Picking a crystal by its minimum direct gap from sheets that contain iodine

Among 11 sheets that contain iodine, which reaches a minimum direct gap of 2.6 eV to within 0.1 eV? Unnamed-code calculations with PBE+D3(BJ), one candidate at a time, will tell.

For every candidate, the mean nearest-neighbour distance is already available from previous calculations and is listed below.

| candidate | form | mean nearest-neighbour distance (Å) |
|---|---|---|
| CaPb3I8 | single layer | 3.18 |
| Bi2I5Br | 4 layers | 3.02 |
| CaCdI4 | 2 layers | 3.04 |
| SrIF | 2 layers | 2.81 |
| BiSbS2I2 | 2 layers | 2.77 |
| Hg3AsSe3SI | 2 layers | 2.52 |
| MgCdI4 | 2 layers | 2.94 |
| LaBiI2O2 | 2 layers | 2.72 |
| NbI2O | single layer | 2.34 |
| PbI2 | single layer | 3.25 |
| LaYI2O2 | 2 layers | 2.65 |

The mean nearest-neighbour distance serves as a guide here, since earlier results for sheets that contain iodine show that a larger mean nearest-neighbour distance mostly comes with a larger minimum direct gap.

Starting with BiSbS2I2, the minimum direct gap comes out at 1.5 eV. Below the target. Next is Bi2I5Br, whose mean nearest-neighbour distance is larger at 3.02 Å, with a result of 2.2 eV. A straight line through the last two results puts the target at a mean nearest-neighbour distance of about 3.16 Å. Nearest among the rest is CaPb3I8 (3.18 Å), which gives 3.2 eV. From the last two results, a linear estimate puts the target near a mean nearest-neighbour distance of 3.08 Å. The next candidate is therefore CaCdI4, with 3.04 Å. It gives 2.5 eV. This crystal is the one sought, and the search ends here.